The question here is at which thickness of a film with (001) faces the electron affinity of KNaTe (Pnma) reaches 1.225 eV, within 0.007 eV. We answer it with r2SCAN calculations in VASP 6.6.1. For this question the available settings are 4.6, 9.2, 13.9 and 18.5 Å. Intermediate values cannot be run.

We start at 4.6 Å and obtain 0.928 eV.

Because the first run already sat at the end of the range and came out too low, every remaining setting lies on one side of it. We therefore continued with 13.9 Å and obtained 1.245 eV.

The target lies between the results at 4.6 Å and 13.9 Å, so we try 9.2 Å, which lies between them. It gives 1.228 eV.

The result lies within the tolerance, which completes the search after three runs.